This search finds the biaxial strain in the (001) plane that gives CoNiAu2Sn4 (C2/m) a volume per atom of 19.18 Å³, within 0.03 Å³. Each run is an r2SCAN calculation in VASP 6.6.1. No setting other than -4.5, -3, -1.5 and 0 % can be run.

The first run, at 0 %, gives 19.43 Å³. It is known that stretching a crystal usually gives it more volume. The value so far is too high, so the search continues with -3 %, which yields 18.99 Å³. A straight line through the two latest results meets the target near -1.7 %, so the next run uses -1.5 % and gives 19.19 Å³. The value falls within the tolerance, and no further runs are needed.